## Finding the pressure that gives K6Si2O7 (P2_1/c) a chosen band gap

We want to find the pressure at which the band gap of K6Si2O7 (P2_1/c) reaches 3.8 eV, within 0.1 eV. To answer this, we run PBE+D3 calculations in SIESTA. We take the crystal structures as relaxed earlier with r2SCAN. Calculations can be run only at the settings 0, 4, 8 and 16 GPa.

We begin at 8 GPa, which gives 4.5 eV.

This is too high, and a single run does not tell us which way to go, so we make a second run at 0 GPa. It gives 3.7 eV.

This is within the tolerance, so the search ends here.